Among 11 crystals that contain potassium, we look for one with a mean nearest-neighbour distance of 2.5147 Å, within 0.0500 Å, calculating each candidate separately with PBEsol in VASP. Already available for all candidates is the mean atomic mass, shown in the table.

| candidate | structure | mean atomic mass (u) |
|---|---|---|
| K2ZnS2O6 | R-3m | 27.6 |
| K3As | Fm-3m | 48.1 |
| KCrSb2S7 | C2 | 50.8 |
| KS | rock salt | 35.6 |
| KLaTiO4 | I4mm | 41.4 |
| CsKSnCl6 | P4/nmm | 55.9 |
| CsKZnS2O6 | R3m | 36.1 |
| KLaO2 | R-3m | 52.5 |
| KPdS6I | P312 | 51.6 |
| KBaF3 | cubic perovskite | 46.7 |
| KSrSiO3F | P-6m2 | 31.7 |

Within crystals that contain potassium, those with a higher mean atomic mass have mostly shown a larger mean nearest-neighbour distance in earlier results, and this guides the search.

1. Calculating KCrSb2S7 first gives a mean nearest-neighbour distance of 2.4470 Å.
2. Too low. A higher mean atomic mass should help, so KPdS6I (51.6 u) comes next and yields 2.4507 Å.
3. This is too low, so a crystal with a higher mean atomic mass is tried next: KLaO2, whose mean atomic mass is 52.5 u. It gives 2.5427 Å.

With this result, the search has found its crystal after three runs.